### Finding a target work function among films that contain gallium

Goal: a work function of 4.3 eV, to within 0.1 eV. The candidates are 9 films that contain gallium. PBEsol calculations in VASP 6.6.1 are run for one at a time. Below is the mean nearest-neighbour distance of each candidate, taken from earlier calculations.

```
candidate          crystal structure                     film  mean nearest-neighbour distance (Å)
Al3Ga5Au5Sn2(110)                  –  11 Å, Sn at the surface                                2.580
V4GaS8(001)                    F-43m                    9.5 Å                                2.255
MnGaCo2(110)                 Heusler                    4.0 Å                                2.377
GaSb(100)                          –  14 Å, Sb at the surface                                2.795
Ga5SbAs2P2(100)                I-4m2                    6.0 Å                                2.418
Al4GaSb2P3(11-20)                R3m                    6.1 Å                                2.440
MgSc2Ga2(100)                 P4/mbm                   10.9 Å                                2.725
TiGaCo2(110)                       –   8 Å, Ga at the surface                                2.434
Li3Al2Ga2In(110)                   –   9 Å, In at the surface                                2.676
```

For films that contain gallium, earlier results help. When the mean nearest-neighbour distance is larger, the work function is mostly smaller. The choice follows this trend.

1. The search begins with MgSc2Ga2(100). It gives 3.6 eV.
2. Too low. We move to a smaller mean nearest-neighbour distance and pick Al4GaSb2P3(11-20) (2.440 Å). The result is 5.1 eV.
3. The linear estimate is a mean nearest-neighbour distance of about 2.592 Å. Nearest among the rest is Al3Ga5Au5Sn2(110), with 2.580 Å. Its result is 4.4 eV.

This is within the tolerance. It is the crystal we were looking for.